### Selecting from crystals of four elements by band gap

We now ask which of 11 crystals of four elements has a band gap of 6.354 eV, within 0.200 eV, calculating the band gap for one candidate at a time with r2SCAN+D3(BJ)-ATM in the unnamed code.

The mean atomic mass of each candidate is known beforehand and is listed below.

```
candidate	structure	mean atomic mass (u)
TiWSi2Ge2	F222	72
SiGeN2O	P2_1	29
BaCaSn2O6	I-42m	51
In2CuSnO6	P-6m2	51
Zn8Te2Se3S3	P3m1	69
KLaSn2O6	P4/mmm	51
Ba3Ti2SnO9	Cmmm	51
Hf2SiSnO8	I-4m2	53
ScAlIn2N4	Pmmm	45
Cs4GeSnI12	R-3m	125
LiSiNO	Pca2_1	16
```

Among crystals of four elements, a higher mean atomic mass has mostly gone together with a smaller band gap in earlier results. We use this trend to decide which candidate to try next. The first candidate is ScAlIn2N4, and the calculation gives a band gap of 1.530 eV. Since the value is too low, the search turns to a lower mean atomic mass, choosing LiSiNO (16 u). It gives 6.261 eV. That falls within the tolerance, so the search ends here with this crystal after two runs.